Screening crystals that contain magnesium for a target band gap

The task is to find which of 13 crystals that contain magnesium has a band gap of 2.861 eV, within 0.100 eV. The band gap is calculated for one candidate at a time with r2SCAN in GPAW. The candidates and their formation energy, known from earlier calculations, are as follows.

| candidate | structure | formation energy (eV/atom) |
|---|---|---|
| Mg3CdSe2S2 | Cm | -1.365 |
| Mg2Cd2TeS3 | Pmmm | -0.997 |
| NaMg2AlSe4 | I-42m | -1.334 |
| Mg3Au | P6_3/mmc | -0.421 |
| Mg2TeS | I-42d | -1.336 |
| CaMg2CdTe4 | Cm | -1.051 |
| MgPbSeS | P-6m2 | -1.027 |
| Mg3Cu3As4 | P-43m | -0.227 |
| MgSiP2O8 | Amm2 | -2.392 |
| Mg2Ni | antifluorite | 0.132 |
| Mg5Au | R32 | -0.203 |
| Mg2GeSnP4 | I-4 | -0.411 |
| MgCd2S3 | Pmn2_1 | -1.101 |

The selection relies on a trend seen in earlier results for crystals that contain magnesium: a higher formation energy mostly accompanies a smaller band gap.

1. MgCd2S3 is calculated first. Its band gap is 1.995 eV.
2. Since the value falls short of the target, the search moves to a lower formation energy and takes Mg3CdSe2S2 (-1.365 eV/atom). Its result is 2.812 eV.

This meets the target within the tolerance, and the crystal sought is thus identified.